### Hf2Ta3 (C2/m): finding the thickness of a film with (001) faces that gives a chosen mean nearest-neighbour distance

The task is to find the thickness of a film with (001) faces that gives Hf2Ta3 (C2/m) a mean nearest-neighbour distance of 2.7382 Å, to within 0.0030 Å. The mean nearest-neighbour distance is calculated with PBEsol in the unnamed plane-wave code. Only the settings 5.8, 8.7, 11.6 and 14.5 Å can be computed.

A first calculation at 11.6 Å gives 2.7623 Å.

The first result is too high. A second run at 8.7 Å is needed to see the trend, and it gives 2.7367 Å.

The result falls within the tolerance around the target. The search is complete after two runs.